Among 12 films with (010) faces, we search for one with a minimum direct gap of 4.0 eV within 0.1 eV. Candidates are computed one by one using HSE06 in VASP 6.6.1.

Earlier calculations give the mean nearest-neighbour distance of each candidate, as listed below.

| candidate | crystal structure | film | mean nearest-neighbour distance (Å) |
|---|---|---|---|
| ZnInAgTe3(010) | Cm | 6.7 Å | 2.67 |
| Cu2SiSeS2(010) | Imm2 | 16.5 Å | 2.19 |
| Al4Sb2AsP(010) | Cm | 4.1 Å | 2.41 |
| NbAlO4(010) | P2_12_12 | 7.4 Å | 1.86 |
| InAlN2(010) | Pna2_1 | 13.3 Å | 1.92 |
| Al2BAs3(010) | Imm2 | 22.8 Å | 2.22 |
| KTlO(010) | C2/m | 7.2 Å | 2.39 |
| Al4GaAsP4(010) | Cm | 3.9 Å | 2.30 |
| Al3Ga3Sb2As3P(010) | Cm | 18.4 Å | 2.45 |
| CaAl2O4(010) | P2_1/m | 5.7 Å | 1.92 |
| AlGa2As2P(010) | Imm2 | 17.8 Å | 2.39 |
| SiGeN2O(010) | Cc | 11.3 Å | 1.68 |

Among films with (010) faces, a larger mean nearest-neighbour distance has mostly gone with a smaller minimum direct gap in earlier results. The choice of candidates follows this trend.

For Cu2SiSeS2(010), the first candidate, the calculated minimum direct gap is 1.4 eV.

Since the value is too low, SiGeN2O(010) is tried next, having a smaller mean nearest-neighbour distance of 1.68 Å. It yields 4.0 eV.

Matching the target of 4.0 eV, this crystal is the one sought, found after two runs.